We search 14 crystals of space group R32 that contain nitrogen for a Young's modulus of 559.7 GPa. The tolerance is 9.0 GPa. Candidates are calculated one at a time with MACE-MPA-0 in MACE. The formation energy of every candidate is known from earlier calculations. Here they are.

| candidate | formation energy (eV/atom) |
|---|---|
| TaNb2N3 | -1.0875 |
| Ta3C2N | -0.5007 |
| Zr3CN | -1.1072 |
| Ta2MoN3 | -0.8438 |
| TaW2N3 | -0.5272 |
| Ta2WN3 | -0.8003 |
| Nb3CN2 | -0.7345 |
| Zr3Hf3C2N2 | -1.1373 |
| Ta2NbN3 | -1.0940 |
| TaMo2N3 | -0.5916 |
| CrMo2N3 | -0.3681 |
| Sc5BN6 | -1.5211 |
| Hf3CN | -1.1564 |
| W2MoN3 | -0.3093 |

Earlier results for crystals of space group R32 that contain nitrogen show a trend. Those with a higher formation energy mostly have a higher Young's modulus. We use this to guide the choice.

First candidate: Sc5BN6, with a Young's modulus of 140.8 GPa.

Too low. The next choice is W2MoN3, whose formation energy is higher, at -0.3093 eV/atom. Its result is 559.1 GPa.

This is the crystal we were looking for. Its result matches the target, 559.7 GPa.